Tuning the basal-plane Drude plasma energy of Rh (fcc) by biaxial strain in the (001) plane

We search for the biaxial strain in the (001) plane that brings the basal-plane Drude plasma energy of Rh (fcc) to 10.18 eV ± 0.01 eV, using PBEsol in the unnamed code. Only -1.5, -0.75, +0.75 and +1.5 % can be used as settings for the runs.

Starting from +1.5 % gives 10.12 eV.

Since the first run, at the extreme setting, came out too low, the search can only move in one direction. +0.75 % comes next and gives 10.18 eV. With the result this close to 10.18 eV, within the tolerance, no further runs are needed. The search took two runs.